Biaxial strain in the (010) plane as a control on the volume per atom of NaNO2 (Imm2)

The task is to find the biaxial strain in the (010) plane at which NaNO2 (Imm2) has a volume per atom of 12.88 Å³, to within 0.02 Å³. The calculations use r2SCAN in GPAW. The choice of settings is limited to -1, -0.5, 0, +0.5 and +1 %.

At 0 %, the first calculation yields 12.99 Å³. So far the result is too high. We know that stretching a crystal usually gives it more volume. This points to −0.5 % as the next setting, which gives 12.89 Å³. The deviation from the target of 12.88 Å³ is within the tolerance, so no further runs are needed.